**Search over pressure for a chosen density of NaBr (rock salt)**

Calculations with PBEsol+D3(BJ) in SIESTA are used to find the pressure at which NaBr (rock salt) has a density of 3.67 g/cm³, within 0.03 g/cm³. The set of permitted settings is limited to 0, 1.5, 3 and 6 GPa.

Starting at 0 GPa, the run returns 3.46 g/cm³. 1.5 GPa is chosen next because the value is too low and pressure raises the density. The calculation returns 3.65 g/cm³. That lies within the tolerance, which ends the search.